Which of 10 crystals of space group Cm that contain sulfur has a volume per atom of 28.48 Å³, within 0.30 Å³? We calculate the volume per atom with HSE06 in the unnamed plane-wave code, one candidate at a time.

Each candidate comes with a known mean atomic mass, listed here.

| candidate | mean atomic mass (u) |
|---|---|
| CuAg2C3S3N3 | 37.8 |
| Cu2HgGeTeSeS2 | 83.9 |
| Pb4Se5S3 | 110.0 |
| MgCdS2 | 50.2 |
| ZnGaCuS3 | 49.1 |
| ZnAu2SnSe3S | 105.9 |
| MgHgS2 | 72.3 |
| MgCd5S6 | 64.9 |
| CdAg2PbTeS3 | 94.9 |
| Cu2GeS3 | 49.3 |

The choice of candidates draws on earlier results for crystals of space group Cm that contain sulfur: within this group, a larger volume per atom mostly accompanies a higher mean atomic mass.

A first calculation, for CdAg2PbTeS3, returns 27.53 Å³.

We are below the target and move to ZnAu2SnSe3S, whose mean atomic mass of 105.9 u is higher. This gives 25.32 Å³.

The rule of thumb fails for ZnAu2SnSe3S, whose result lies further from the target. The mean atomic mass therefore does not determine everything, and we carry on. We are below the target and move to Pb4Se5S3, whose mean atomic mass of 110.0 u is higher. This gives 28.39 Å³.

The search ends with Pb4Se5S3, whose value of 28.39 Å³ matches the target.